Which of these 12 crystals that contain indium has a band gap of 1.759 eV, within 0.070 eV? The band gap is calculated for one candidate at a time with r2SCAN in the unnamed code. The crystal structures were relaxed beforehand with PBEsol. The table below gives the mean atomic mass of each candidate, which is known beforehand.

| candidate | mean atomic mass (u) |
|---|---|
| AlInO3 (P6_3/mmc) | 37.96 |
| Ga4InN5 (R-3m) | 46.37 |
| Ga2In2BiP3 (Cm) | 83.87 |
| Li4ZnIn2Co (R3m) | 47.71 |
| Ga2In2SbP3 (Cm) | 72.97 |
| Ga2In2AsP3 (Cm) | 67.12 |
| Ga3InCu4O8 (P-3m1) | 44.14 |
| La2InNi2 (P4/mbm) | 102.01 |
| In3Cu5O4 (Cm) | 60.52 |
| Zn3In2 (R-3m) | 85.16 |
| Ga4InAs5 (R3m) | 76.83 |
| InFe3Co2Ir2 (Pmmm) | 98.08 |

In earlier results for crystals that contain indium, the band gap was mostly smaller where the mean atomic mass was higher. This helps decide which candidate to try. For Zn3In2, the first candidate, the calculation gives 0.000 eV. That is below the target. A crystal with a lower mean atomic mass should help, so Ga3InCu4O8 (44.14 u) is next, giving 0.898 eV. The result is too low. We move to AlInO3, whose mean atomic mass is lower at 37.96 u, and get 2.993 eV. The search stops here without a match. Going by the results so far and the rule behind the search, the crystal we want should have a mean atomic mass between 37.96 u and 44.14 u, but none of the untried candidates falls in that range. The closest result was for Ga3InCu4O8, at 0.898 eV.